It is asked at which share of In replaced by Ga the lattice parameter a of In4Te2SeS (Cm) reaches 16.976 Å, within 0.040 Å. The question is answered by calculations with rev-vdW-DF2 in VASP. The settings open to calculation are restricted to 0, 25, 50, 75 and 100 %.

A value of 17.219 Å results from the first run, at 0 %.

A value that is too high was obtained in the first run, which used the end point of the range of settings. The remaining settings all lie on one side of it, and 50 % is taken next. It gives 16.889 Å.

Since the target falls between the values obtained at 0 % and 50 %, a run at 25 %, which lies between these settings, follows. The result is 17.110 Å.

Although the results for the neighbouring settings 25 % and 50 % lie on either side of the target of 16.976 Å, both fall outside the tolerance. The best available result is therefore that for 50 %, namely 16.889 Å. If the result is assumed to vary linearly between 25 % and 50 %, the target corresponds to about 40 %.